The question considered here is which of 9 crystals of space group Imm2 reaches a maximum zone-centre phonon frequency without LO shift of 597.7 cm⁻¹ to within 20.0 cm⁻¹. Calculations in SevenNet with SevenNet-0 address it, candidate by candidate.

Values of the bulk modulus, obtained in earlier calculations, are available for all candidates and are given below.

```
candidate    bulk modulus (GPa)
ZrHfSiGeO8                  219
Al2Ga3Sb4As                  47
PtW3Si5                     198
In5Sb2As3                    39
TaNbP2                      193
Sc2Al2GaP5                   73
Ti4TaCN4                    284
Zn3Hg2Se5                    49
SrRu2PbO6                   150
```

In selecting candidates, use is made of the observation, based on earlier results for crystals of space group Imm2, that a higher bulk modulus is mostly associated with a higher maximum zone-centre phonon frequency without LO shift.

1. The search begins with Sc2Al2GaP5, for which the calculation gives 382.1 cm⁻¹.
2. The result is below the target, which points to a crystal with a higher bulk modulus. For SrRu2PbO6, with a bulk modulus of 150 GPa, the value obtained is 507.6 cm⁻¹.
3. Drawing a straight line through the two most recent results, the target corresponds to a bulk modulus of roughly 205 GPa. Among the candidates left, PtW3Si5, with 198 GPa, lies closest, and its calculation gives 324.5 cm⁻¹.
4. The value obtained for PtW3Si5 moved in the wrong direction, indicating that the bulk modulus is not all that governs the result. To raise the result, a candidate with a higher bulk modulus is selected, namely Ti4TaCN4 (284 GPa). It yields 591.0 cm⁻¹.

This crystal is therefore the one that was sought, and the search ends after four runs.